Target: a mean nearest-neighbour distance of 2.4075 Å for PtSi (Pnma), within 0.0020 Å. Parameter: pressure. Method: PBEsol in the unnamed plane-wave code. Permitted settings for the runs: 0, 3, 6 and 12 GPa.

At 0 GPa, the calculated value is 2.4208 Å. So far the value is too high. It is known that pressure usually brings the atoms closer together. The next setting is therefore 3 GPa, which gives 2.4165 Å. A straight line through the last two runs reaches the target at about 9.3 GPa. The nearest available setting is 12 GPa, which gives 2.4037 Å. The runs at 3 GPa and 12 GPa enclose the target. The intermediate setting 6 GPa gives 2.4122 Å. The target of 2.4075 Å falls between the results for 6 GPa and 12 GPa, which are neighbouring settings, but neither result is within the tolerance. No available setting meets the target. The nearest result is 2.4037 Å, from 12 GPa. A straight line between the two results gives 2.4075 Å at about 9.3 GPa.